# Biaxial strain in the (001) plane as a means to set the mean nearest-neighbour distance of TiPt2SnS8 (C2/m)

For TiPt2SnS8 (C2/m), the mean nearest-neighbour distance is to reach 2.4387 Å, within 0.0008 Å. The biaxial strain in the (001) plane needed for this is found with PBE calculations in VASP. The calculations cover only the settings 0, +1.2, +2.4 and +3.6 %.

The search starts at +3.6 %. This gives 2.4436 Å. The result so far is too high. Since stretching a crystal usually moves its atoms apart, the next setting is +1.2 %. It gives 2.4334 Å. A linear estimate from the last two runs puts the target near +2.4 %. The closest available setting is +2.4 %, which gives 2.4384 Å. This lies close enough to the target of 2.4387 Å. The search stops after three runs.